## The biaxial strain in the (001) plane at which YRe2SiC (Cmcm) reaches a given density

The runs below search for the biaxial strain in the (001) plane that gives YRe2SiC (Cmcm) a density of 10.415 g/cm³, allowing 0.020 g/cm³ either way. They were done with PBE in GPAW. Calculations exist at -2, -1, 0, +1 and +2 %. Settings in between were not run.

The first run, at 0 %, gives 10.639 g/cm³. The value so far is too high. Since stretching a crystal usually lowers its density, the next run uses +2 %, which gives 10.428 g/cm³. The result is within the tolerance, so the search stops here.